**Which of the crystals that contain oxygen reaches a wanted band gap**

Which of 10 crystals that contain oxygen has a band gap of 4.0 eV, within 0.1 eV? I calculate the band gap with revPBE in GPAW, one candidate at a time. Earlier calculations provide the formation energy for each candidate, as follows.

| candidate | structure | formation energy (eV/atom) |
|---|---|---|
| HfO2 | fluorite | −3.203 |
| Li2TaSbO6 | R3 | −2.016 |
| AlGaO3 | R32 | −2.196 |
| AgAuO | P4/mmm | 0.294 |
| HfGeO4 | P-4m2 | −2.096 |
| HfCd2SiO6 | Cm | −1.862 |
| ZrO2 | P4_2/nmc | −3.238 |
| YAlO3 | R-3c | −3.082 |
| ScAl2GaO6 | R3 | −2.606 |
| ScInO3 | R3c | −2.355 |

For crystals that contain oxygen, a higher formation energy has mostly gone with a smaller band gap in earlier results, and this guided my choice. Starting with ScInO3, I obtain a band gap of 2.7 eV. To bring the value up, I pick HfO2, with a lower formation energy (−3.203 eV/atom), and get 3.8 eV. That is too low, so I take a crystal with a lower formation energy next: ZrO2, with −3.238 eV/atom. It gives 4.1 eV. This crystal meets the target of 4.0 eV, which ends the search.